The aim is to find, among 11 crystals that contain osmium, one whose mean nearest-neighbour distance comes to 2.475 Å, within 0.020 Å. I ran MACE-MPA-0 in MACE 0.3.16 for one candidate at a time. For all candidates the mean atomic mass was known beforehand, as listed here.

| candidate | structure | mean atomic mass (u) |
|---|---|---|
| KOs2S6 | Fd-3m | 67.99 |
| SrMgOsO4 | I4mm | 52.31 |
| LiOsPb2O6 | Fm-3m | 70.76 |
| Na4OsSN2 | P4/mmm | 42.78 |
| OsSe2 | rutile | 116.06 |
| PrOs4P12 | Im-3 | 74.91 |
| LiOsSn2O6 | Fm-3m | 53.06 |
| Sr2GaOsO6 | Fm-3m | 53.12 |
| TiOsP | P-62m | 89.69 |
| Li2NbOsO6 | R3 | 39.30 |
| TiOsSb | P31m | 119.95 |

Earlier results show that, among crystals that contain osmium, a higher mean atomic mass mostly goes with a larger mean nearest-neighbour distance. This guided which candidate I tried next.

The search began with LiOsSn2O6, which gave a mean nearest-neighbour distance of 2.104 Å.

Too low. I picked TiOsP next, with a higher mean atomic mass of 89.69 u, and obtained 2.463 Å.

With this result within the tolerance, the search is over after two runs, and this is the crystal I was after.